## The maximum zone-centre phonon frequency without LO shift of crystals of space group Amm2: locating a match

The task: find, among 9 crystals of space group Amm2, a crystal whose maximum zone-centre phonon frequency without LO shift equals 358.03 cm⁻¹ to within 9.00 cm⁻¹. r2SCAN calculations in the unnamed code handle one candidate at a time. We start from the known mean atomic mass of all candidates:

```
candidate   mean atomic mass (u)
Al2In2SbP3                  62.3
MgZnCd2O4                   47.3
Ag5PS4Cl2                   64.1
MgZnCd2Se4                  78.8
Ga4SbAs3                    78.2
Al2In2BiP3                  73.2
Al2In2AsP3                  56.4
AlGa2InAs4                  72.6
SrTiO3                      36.7
```

For crystals of space group Amm2, earlier results link a higher mean atomic mass mostly to a lower maximum zone-centre phonon frequency without LO shift. We pick candidates with this in mind. A first calculation for Ga4SbAs3 yields 258.91 cm⁻¹. The result falls short of the target. Next comes Ag5PS4Cl2, whose mean atomic mass is lower at 64.1 u, and it yields 509.83 cm⁻¹. A linear estimate from the last two results suggests a mean atomic mass of roughly 72.6 u. The closest remaining candidate is AlGa2InAs4 (72.6 u), which yields 352.92 cm⁻¹. This meets the target 358.03 cm⁻¹, so this crystal is the one we look for. The search ends after three runs.